You wanted to know at which biaxial strain in its plane TaS2 (single layer) has a mean nearest-neighbour distance of 2.467 Å, to within 0.002 Å. I ran PBEsol in VASP 6.6.1 at several settings to find out. The setup allows runs at 0, +1, +2 and +4 %, but not at any other setting.

At 0 %, the first result was 2.460 Å. With the current value too low, and given that stretching a crystal usually moves its atoms apart, the sensible next step was +1 %. It produced 2.468 Å. That was close enough, so the search ended after two runs.